**Screening crystals of two elements by bulk modulus**

Here, 8 crystals of two elements are candidates. One of them should have a bulk modulus of 74.3 GPa, within 2.0 GPa. The candidates are calculated one by one with PBE+SOC, using VASP. Earlier calculations give the following values of volume per atom for the candidates.

| candidate | volume per atom (Å³) |
|---|---|
| GeS (rock salt) | 20.08 |
| GeSe (rock salt) | 22.73 |
| MgTe (rock salt) | 26.68 |
| MgS (rock salt) | 17.81 |
| Al3In (Cu3Au type) | 19.20 |
| MgO (rock salt) | 9.57 |
| Al3Ni (Cu3Au type) | 14.23 |
| MgSe (rock salt) | 20.85 |

Among crystals of two elements, a larger volume per atom has mostly been found together with a lower bulk modulus. The choice of candidates is guided by this.

The search begins with MgO. It gives 152.5 GPa.

The value is too high. The next candidate, MgSe, has a larger volume per atom (20.85 Å³). For it, 61.1 GPa is obtained.

The target is placed at a volume per atom of about 19.22 Å³ by a straight line. The nearest candidate left is Al3In, with 19.20 Å³. It gives 59.4 GPa.

The result for Al3In does not follow the rule of thumb. It is further from the target. More than the volume per atom must matter. The search continues. As the value falls short of the target, a crystal with a smaller volume per atom is chosen next. This is MgS, at 17.81 Å³, and the result is 74.8 GPa.

This crystal is accordingly the one looked for, and no further crystals are examined.